Calculations with PBE+U in VASP are performed on one candidate at a time to find which of 11 crystals of space group I4/mmm that contain ruthenium has a formation energy of −0.499 eV/atom, within 0.100 eV/atom.

The volume per atom of each candidate, known from earlier calculations, is listed in the following table.

```
candidate     volume per atom (Å³)
Sr2FeRuO6                    12.43
Sr5Co2RuO10                  13.96
Gd2In9Ru5                    20.03
Ba2CrRuO6                    13.05
Ca4V3RuO12                   11.51
Sr8Mn3RuO16                  13.78
Ba5Fe2RuO10                  16.57
Ba2GdRu4Ge16                 21.04
Eu2Ru5Si9                    15.31
Eu2Ga9Ru5                    16.70
Eu2Ru5Ge9                    17.08
```

Among crystals of space group I4/mmm that contain ruthenium, a larger volume per atom has been found in earlier results to go mostly with a higher formation energy, and the selection was guided accordingly.

1. The first candidate is Eu2Ru5Ge9, for which a formation energy of −0.154 eV/atom is obtained.
2. The value is too high, and Eu2Ga9Ru5, having a smaller volume per atom of 16.70 Å³, is therefore examined. It gives −0.370 eV/atom.
3. The result lies above the target. Accordingly, Ba5Fe2RuO10, whose volume per atom of 16.57 Å³ is smaller, is calculated next and gives −2.315 eV/atom.

No further crystal was identified. From the results obtained so far and the rule used to guide the search, the desired crystal is expected to have a volume per atom between 16.57 Å³ and 16.70 Å³, yet none of the remaining candidates falls in this interval. The closest value was found for Eu2Ga9Ru5, at −0.370 eV/atom.